For TaN (P-6m2), the goal is a shortest interatomic distance of 2.217 Å within 0.002 Å, and the pressure that gives it is sought through r2SCAN calculations in the unnamed plane-wave code. Only the settings -2, -1, 0, 1.8, 4.2, 9, 18, 30, 45 and 60 GPa were available for the runs.

With the setting at 0 GPa, the first result is 2.226 Å. It is known that pressure usually brings the atoms closer together. With the current value too high, this points to 18 GPa, and the result there is 2.193 Å. Linear estimation from the last two runs gives about 4.9 GPa. At 4.2 GPa, the closest setting available, the result is 2.218 Å. With this value inside the tolerance, the search stops after three runs.

The complete set of runs, in the order in which they were made, is given in the table below.

| pressure (GPa) | shortest distance (Å) |
|---|---|
| 0 | 2.226 |
| 18 | 2.193 |
| 4.2 | 2.218 |